I search 15 crystals that contain silicon for a band gap of 3.71 eV, within 0.30 eV, calculating each candidate in turn with HSE06 in VASP 6.6.1. I took the structures from an earlier relaxation with PBE. The candidates and their known mean atomic mass are as follows.

```
candidate          mean atomic mass (u)
SiGe5 (P3m1)                      65.21
YNbSi2O8 (I-4m2)                  30.50
SnGeSiC (P3m1)                    57.86
Hf2Si2SeS (P4mm)                  87.36
SiCO4 (P321)                      17.35
ZrHfSi2O8 (I-4m2)                 37.82
Si3Sn2Pb3 (Pm)                   117.91
La2Si2O7 (Fd-3m)                  40.54
Mg3ZnSi4N8 (P1)                   22.67
ZrSi3Ge2N8 (Pm)                   30.91
Si3Ge (P2/m)                      39.22
Si3N4 (I-43d)                     20.04
Hf2SiSnO8 (Pmmm)                  52.65
Si3Ge3P8 (Pm)                     39.28
Si3GeO8 (C2/m)                    23.74
```

For crystals that contain silicon, earlier results link a higher mean atomic mass to a lower value of band gap in most cases. I pick candidates with this in mind.

My first run is for YNbSi2O8, and the result is 4.15 eV. Above the target. A crystal with a higher mean atomic mass comes next, ZrHfSi2O8 with 37.82 u, giving 6.48 eV. The result for ZrHfSi2O8 moved away from the target, against the rule of thumb, so the mean atomic mass is not all that counts. I continue the search. Since the result was too high, the next candidate needed a higher mean atomic mass. I chose SiGe5, with 65.21 u, and got 0.81 eV. Drawing a straight line through the last two points, I expect the target near a mean atomic mass of 51.20 u. I take Hf2SiSnO8, at 52.65 u the nearest one left, and get 3.54 eV. This crystal meets the target, and I end the search.